## Pressure needed for a target change in volume per atom in Si3N4 (Fd-3m)

At which pressure does Si3N4 (Fd-3m) have a change in volume per atom of −1.448 %, within 0.070 %? To be answered by PET-MAD-S 1.6 calculations in UPET 0.3.1. Runs are available only at 1.5, 3, 4.5 and 6 GPa.

Start at 6 GPa. Result: −1.969 %. Result of the first run is below the target. That run already sat at the limit of the range, so the search can only move one way. 4.5 GPa gives −1.493 %. The result is close enough to −1.448 %. Search ends.